The task in this exercise is to find the share of Ti replaced by W that brings the density of TiCu (P4/nmm) to 14.553 g/cm³, to within 0.400 g/cm³, using PBE as implemented in VASP. Calculations are available only at the following settings: 0, 25, 50, 75 and 100 %.

A first calculation at 75 % returns 12.331 g/cm³. One run cannot show whether to increase or decrease the setting, and the value is too low. At 50 % we obtain 10.435 g/cm³. That step went the wrong way, so the next run is at 100 %, on the other side. It gives 14.273 g/cm³. Here the result meets the target within the tolerance, and the search is complete after three runs.